Let's find the pressure at which the maximum atomic spin moment of FePb2BiO6 (Fm-3m) hits 2.27 μB, within 0.01 μB. We use VASP 6.6.1 with PBEsol for each run. Keep in mind that runs are possible only at 0, 2.5, 5 and 7.5 GPa, and at no other setting.

The first run is at 2.5 GPa, and it gives 2.31 μB. The result is too high, and we need a second point to know which way to move. At 0 GPa we get 2.34 μB. The linear estimate from the last two runs is about 5.8 GPa. We take 5 GPa, the nearest setting we have, which gives 2.29 μB. If we draw a straight line through the last two points, it hits the target near 7.0 GPa. So we run at 7.5 GPa, the closest available setting, and get 2.26 μB. That is within the tolerance, and the search stops after four runs.

Here are all the runs described above, in the order they were made.

```
pressure (GPa)  max. spin moment of an atom (μB)
2.5                                         2.31
0                                           2.34
5                                           2.29
7.5                                         2.26
```